Objective: find the share of Si replaced by Ge at which the lattice parameter a of Si3N4 (I-43d) reaches 6.723 Å, within 0.020 Å. Method: LDA calculations in CP2K. The accessible settings are limited to 0, 16.7, 50, 83.3 and 100 %.

The search starts at 83.3 %, which gives 6.676 Å. The result is below the target. A second run at 16.7 % is needed to see which way to go, and it gives 6.464 Å. The last two runs, joined by a straight line, give an estimate of about 98 %. The next run is at 100 %, the nearest setting available, and gives 6.729 Å. The target of 6.723 Å is met within tolerance, and the search stops here.

The runs are summarized below in the sequence in which they were carried out.

```
share replaced (%)  a (Å)
83.3                6.676
16.7                6.464
100                 6.729
```